The workflow varies the strain along [11-20] under uniaxial stress for YHSe (P-6m2). It stops when the calculated density is within 0.004 g/cm³ of 5.764 g/cm³. All runs use PBEsol in Quantum ESPRESSO. Only the settings 0, +0.8, +1.6 and +2.4 % are available for runs.

The starting setting is 0 %. The calculated value there is 5.847 g/cm³.

The value so far is too high. Since stretching a crystal usually lowers its density, the next setting is taken from the side this points to. That setting is +1.6 %. It gives 5.791 g/cm³.

The linear estimate through the two latest points is +2.37 %. Rounded to an available setting, this is +2.4 %. The calculation there gives 5.763 g/cm³.

This meets the tolerance. The workflow ends the search.

The table that follows gives all runs in the sequence in which they were carried out.

```
strain (%)  density (g/cm³)
0                     5.847
1.6                   5.791
2.4                   5.763
```